**Finding a crystal with a wanted density among crystals that contain oxygen**

In this example, the question is which of 11 crystals that contain oxygen has a density of 6.16 g/cm³, within 0.09 g/cm³. We calculate the density for one candidate at a time, using PET-OMat-S+D3(BJ) in UPET. To guide the choice, the table below gives the known mean atomic mass for every candidate.

| candidate | structure | mean atomic mass (u) |
|---|---|---|
| Cu2SO4 | Fddd | 32 |
| MgZn3O4 | Cc | 36 |
| TaV3O10 | P1 | 35 |
| Zr3GeO8 | I-42m | 40 |
| SnO2 | P3_221 | 50 |
| ScGaO3 | R3c | 33 |
| BaTa2Nb2O11 | R-3m | 54 |
| Li3PO4 | Pnma | 14 |
| ZnCdO2 | P-4m2 | 52 |
| MgSiO3 | C2/m | 20 |
| MgTiO3 | R-3 | 24 |

Among crystals that contain oxygen, those with a higher mean atomic mass have mostly shown a higher density in earlier results. That rule guides the choice here.

We begin with MgTiO3. Its calculated density is 3.88 g/cm³. This is too low, so a crystal with a higher mean atomic mass is taken next: ZnCdO2, with 52 u. It gives 6.13 g/cm³. This is the crystal we were looking for, so the search is finished.